We seek the biaxial strain in the (001) plane at which YbNiSb (half-Heusler) has a volume per atom of 22.32 Å³. A deviation of 0.05 Å³ is accepted. The volume per atom is calculated with SevenNet-l3i5, using SevenNet. The choice of setting is limited. A run can be made at -1.2, 0, +1.2 and +2.4 % only.

The search starts at 0 %, which gives 21.62 Å³.

The current value is too low. We recall that stretching a crystal usually gives it more volume. This points to +2.4 % as the next setting, and the calculation gives 22.30 Å³.

This is within the tolerance. No further run is needed.